# Finding the biaxial strain in the (10-10) plane that gives MgZn4O5 (R3m) its desired density

Calculations with PBEsol, performed in VASP, are used to locate the biaxial strain in the (10-10) plane at which MgZn4O5 (R3m) has a density of 5.061 g/cm³, within 0.009 g/cm³. Within this study, a crystal can be computed at -2, -1, 0, +1 and +2 % only.

A first calculation at -2 % yields 5.222 g/cm³. It is well established that stretching a crystal usually lowers its density. As the current result was too high, the setting -1 % was the sensible next choice, and it returned 5.173 g/cm³. On a linear estimate from the last two runs, the target lies near +1.3 %. The nearest setting on offer is +1 %, with a result of 5.082 g/cm³. That moved in the right direction, though not sufficiently. Continuing to +2 % yields 5.039 g/cm³. The target of 5.061 g/cm³ lies between the results for +1 % and +2 %, two settings that sit next to each other, and both fall outside the tolerance. The better of them is +1 %, with 5.082 g/cm³. Were a setting between them available, linear interpolation indicates it would lie near +1.5 %.